### Finding the biaxial strain in the (010) plane that gives Cu3PtSn4 (P2/m) the mean nearest-neighbour distance we want

The question here is simple: which biaxial strain in the (010) plane gives Cu3PtSn4 (P2/m) a mean nearest-neighbour distance of 2.63 Å, to within 0.01 Å? We answer it step by step with PBE calculations in the unnamed plane-wave code. You cannot pick any setting you like, though. A run can be carried out at -2, -1, 0, +1 and +2 % only.

Our first calculation is at 0 %. The result is 2.66 Å. So far the value is too high. Since stretching a crystal usually moves its atoms apart, the next setting to try is -1 %, which gives 2.65 Å.

A linear estimate from the last two runs points to about -3.0 %. The nearest setting we can use is -2 %, and it gives 2.63 Å. This is near enough to 2.63 Å, so we stop after three runs.